This section describes a search among 10 crystals of three elements for a maximum zone-centre phonon frequency without LO shift of 162.38 cm⁻¹ (tolerance 20.00 cm⁻¹). Candidates were calculated sequentially with PBE in the unnamed code. The following table lists, for each candidate, the volume per atom established in earlier calculations.

| candidate | structure | volume per atom (Å³) |
|---|---|---|
| ZnCdBi4 | F222 | 33.7 |
| YFeO3 | cubic perovskite | 10.7 |
| ZrWN2 | P-3m1 | 11.2 |
| GaIn4Sb5 | R3m | 35.2 |
| LiCuO | I4/mmm | 11.7 |
| NbCu3Se4 | P-43m | 23.4 |
| Y2CN | R-3m | 15.6 |
| Si2GeN4 | Imma | 9.0 |
| CaSb2O6 | P-31m | 13.9 |
| SiGe2Sn | P3m1 | 25.9 |

The choice of the next candidate draws on earlier results for crystals of three elements, in which a larger volume per atom was mostly accompanied by a lower maximum zone-centre phonon frequency without LO shift. Starting with YFeO3, the calculated maximum zone-centre phonon frequency without LO shift is 698.88 cm⁻¹. Being above the target, this result points to a larger volume per atom. ZnCdBi4, with 33.7 Å³, was therefore calculated next and gives 126.73 cm⁻¹. The result is under the target, so we moved to SiGe2Sn, a crystal with a smaller volume per atom (25.9 Å³). Its value is 361.46 cm⁻¹. After three runs, the search was stopped without a match. On the basis of the results obtained and the rule used to guide the search, the crystal sought should have a volume per atom between 25.9 Å³ and 33.7 Å³, but none of the untried candidates falls within this range. The closest value found was that of ZnCdBi4, at 126.73 cm⁻¹.